This entry searches 16 crystals that contain gallium for one with a minimum direct gap of 3.1 eV, allowing 0.1 eV. I calculate candidates in turn with optB88-vdW, using CP2K 2026.2. Earlier calculations provide the mean nearest-neighbour distance for all candidates, listed here.

| candidate | mean nearest-neighbour distance (Å) |
|---|---|
| Al6GaAs6P (R3m) | 2.463 |
| GaInS2 (P-3m1) | 2.474 |
| AlGa4As5 (R3m) | 2.493 |
| GaInO3 (R3c) | 2.000 |
| AlGaSbP (Pmm2) | 2.496 |
| Ga4As3P (P-43m) | 2.449 |
| Al3Ga2As5 (R3m) | 2.485 |
| GaAlSb2 (P-4m2) | 2.698 |
| YScGaN3 (Imm2) | 2.217 |
| Al2GaN3 (I-4m2) | 1.914 |
| GaBPN (P-6m2) | 1.860 |
| GaBN2 (P3m1) | 1.664 |
| Al2GaAs3 (I-4m2) | 2.485 |
| AlGa2N3 (Immm) | 2.088 |
| YGaN2 (R-3m) | 2.282 |
| Sc2GaIn3N6 (Cm) | 2.220 |

For crystals that contain gallium, those whose mean nearest-neighbour distance is larger have mostly had a minimum direct gap that is smaller, according to earlier results. That guides which candidate comes next.

The first candidate is YGaN2, and its minimum direct gap comes out as 1.6 eV.

Too low, so I pick GaBPN, whose mean nearest-neighbour distance is smaller at 1.860 Å. Its result is 1.0 eV.

The result for GaBPN goes against the guide, so mean nearest-neighbour distance cannot be the only factor. The search continues from here. Since the value is too low, a smaller mean nearest-neighbour distance is needed. GaBN2 has 1.664 Å and gives 3.1 eV.

With this, the crystal that meets the target of 3.1 eV is found, and the search ends.